### The electron affinity of Cs2PbCl6 (Fm-3m) as a function of thickness of a film with (110) faces

At what thickness of a film with (110) faces is the electron affinity of Cs2PbCl6 (Fm-3m) equal to 5.602 eV, within 0.030 eV? We settle this with PBE calculations in GPAW 26.7.0. Only the settings 3.8, 7.6, 11.5 and 15.3 Å can actually be computed here.

A first run at 15.3 Å comes out at 5.818 eV. We started at the edge of the range and landed too high. From here the search can only go one way, so we try 7.6 Å. This gives 5.617 eV. This lands close enough to 5.602 eV, and we stop.